# Search among crystals that contain gallium by formation energy

This section searches 16 crystals that contain gallium for one with a formation energy of -0.57 eV/atom, within 0.10 eV/atom, calculating one candidate at a time with WC in GPAW.

The table below lists the volume per atom of each candidate, taken from earlier calculations.

| candidate | structure | volume per atom (Å³) |
|---|---|---|
| LiGaSeS | I2_12_12_1 | 21.594 |
| Ga2CdSiAs4 | I-42m | 23.388 |
| GaTlTe2 | I4/mcm | 29.320 |
| GaInN2 | P3m1 | 13.569 |
| Al3GaSb2As2 | P-4m2 | 25.772 |
| NaGa2TlTe4 | I422 | 28.437 |
| ScGaO3 | R3c | 10.711 |
| Li2Ga2Se3S | C2 | 22.455 |
| Ga2TeSeS | Cc | 26.843 |
| ScGaO3 | P6_3/mmc | 11.191 |
| GaIn3SbP3 | R3m | 26.051 |
| Ga4Sb2AsP | I-4 | 24.920 |
| AlGaB2P4 | P-42m | 15.716 |
| ScGaO3 | R-3c | 10.484 |
| ScGa2InO6 | P-3m1 | 11.470 |
| LaAlGa | P-6m2 | 23.976 |

Since earlier results for crystals that contain gallium show a higher formation energy mostly where the volume per atom is larger, the candidates are chosen with this in mind.

The search begins with NaGa2TlTe4, which gives -0.46 eV/atom. Too high. Moving to a smaller volume per atom, the next choice is Ga2TeSeS (26.843 Å³), which yields -0.52 eV/atom. That is close enough to -0.57 eV/atom, so the search stops after two runs.